Suppose we need a crystal with a maximum zone-centre phonon frequency without LO shift of 560.2 cm⁻¹, within 20.0 cm⁻¹, from a set of 12 crystals that contain aluminium. Calculations with MACE-MPA-0 in MACE are done for one candidate after another.

For each candidate the volume per atom is already known from earlier calculations. These values are collected below.

| candidate | structure | volume per atom (Å³) |
|---|---|---|
| Al2In4Sb5N | P3m1 | 30.602 |
| TaAlN2 | P-3m1 | 9.780 |
| Al5NiCu2Ag2 | Cm | 15.189 |
| TiAl3Ir2 | P-3m1 | 14.987 |
| TaCrAlC | P6_3mc | 12.966 |
| Ca2NbAlO6 | P4/mmm | 11.995 |
| Al2O3 | P-3m1 | 10.051 |
| AlBSb2 | P-4m2 | 23.764 |
| YAl4N5 | C2/m | 10.270 |
| SrZrAl2O6 | P-3m1 | 12.412 |
| Ta2Al3Co | R-3m | 14.814 |
| Y2Sc2AlInSb6 | P2/m | 27.523 |

The choice is guided by a trend seen in earlier results for crystals that contain aluminium: a larger volume per atom mostly comes with a lower maximum zone-centre phonon frequency without LO shift.

For YAl4N5, the first candidate, the result is 722.7 cm⁻¹. Being above the target, this points to a larger volume per atom, so we try TiAl3Ir2 at 14.987 Å³. It yields 293.9 cm⁻¹. Following a straight line through the previous two results leads to a volume per atom of about 12.058 Å³, so the next candidate is Ca2NbAlO6, at 11.995 Å³. It gives 749.9 cm⁻¹. A straight line through the last two results puts the target at a volume per atom of about 13.240 Å³. Of the remaining candidates, TaCrAlC comes nearest with 12.966 Å³, and it gives 550.8 cm⁻¹. This crystal is the one we were looking for, found after four runs.